The question is at which thickness of a film with (100) faces the mean nearest-neighbour distance of Si2PbC3 (Imm2) reaches 1.832 Å, within 0.004 Å. We answer it with PET-OMat-S calculations in UPET 0.3.1. Keep in mind that the calculations are available at 4.9, 6.5, 8.2 and 9.8 Å and at no other settings.

A first calculation at 8.2 Å returns 1.911 Å. Since the value is too high and one run says nothing about direction, we add a run at 9.8 Å, which yields 1.917 Å. Wrong direction. The next run is on the other side, at 6.5 Å, and yields 1.894 Å. Right direction, not far enough. At 4.9 Å, further along, we get 1.832 Å. That result is close enough to the target, and the search ends.